The task is to find the biaxial strain in the (001) plane that gives CoNiRuSi6 (Imm2) a strain normal to the plane of −0.54 %, to within 0.10 %. The strain normal to the plane is calculated with PET-OMat-S in UPET. Calculations can be run only at the settings -1, -0.5, +0.5 and +1 %.

The search starts at −0.5 %, where the value is 0.57 %.

The current value is too high. Since a crystal that is stretched in a plane usually gets thinner across it, the setting should move accordingly. The next run uses +0.5 %. Its value is −0.59 %.

The tolerance is satisfied. The search therefore ends.